This search goes through 11 crystals that contain strontium for a shear modulus of 95.9 GPa, within 3.0 GPa. MACE-MPA-0 calculations in MACE 0.3.16 treat one candidate at a time.

Below is the formation energy for each candidate, as found in earlier calculations.

```
candidate,formation energy (eV/atom)
SrNb2PbO6 (Fm-3m),-2.4937
BaSrRhO4 (I4mm),-2.0528
BaSrZr2O6 (Fm-3m),-3.3641
Sr4LiMg (I422),-0.0063
Sr2CuS2O (Immm),-1.6327
Ba3SrI4O2 (Cm),-2.3311
BaSrAl8 (C2/m),-0.2345
SrHfO3 (P4/mbm),-3.5446
BaSrSn (Imm2),-0.4865
SrSc2ZrO6 (P2_1/c),-3.3283
Sr5Sb3O12 (P-1),-2.3946
```

The choice is guided by earlier results for crystals that contain strontium: where the formation energy is higher, the shear modulus is mostly lower.

1. The search starts with BaSrZr2O6, which gives 86.7 GPa.
2. That is too low, so the next candidate has a lower formation energy: SrHfO3, at -3.5446 eV/atom. It gives 97.6 GPa.

That matches 95.9 GPa within the tolerance. The search stops after two runs.